### A target net spin moment per atom among crystals that contain ruthenium

Among 10 crystals that contain ruthenium, we look for one with a net spin moment per atom of 1.78 μB within 0.04 μB, calculating the net spin moment per atom with revPBE in SIESTA for one candidate at a time. The crystal structures come from an earlier relaxation with PBE.

Earlier calculations give the density of states near the Fermi level of each candidate, as the following table lists.

| candidate | structure | DOS within 0.2 eV of the Fermi level (states/eV per atom) |
|---|---|---|
| Co2Ru4WMo | P-6m2 | 1.12 |
| TiRuO4 | Cmmm | 0.57 |
| K2RuBr3Cl3 | R3m | 0.65 |
| Ni3Ru3P4 | Pmm2 | 0.56 |
| AlFeNiRu | F-43m | 0.75 |
| BaSrRu2O6 | Amm2 | 0.61 |
| Sr2RuO4 | I4/mmm | 0.50 |
| Sr2TiRuO6 | I4/m | 0.26 |
| Fe5Pt2Ru | Cmmm | 1.30 |
| Sr2HfRuO6 | I4/m | 0.28 |

Among crystals that contain ruthenium, a higher density of states near the Fermi level mostly goes with a larger net spin moment per atom, according to earlier results. The search uses this to pick the next candidate.

The first candidate is Co2Ru4WMo, and its net spin moment per atom comes out as 0.40 μB. The result is too low. A higher density of states near the Fermi level points to Fe5Pt2Ru, with 1.30 states/eV per atom, and the calculation gives 1.80 μB. With this value within the tolerance, the search has found its crystal after two runs.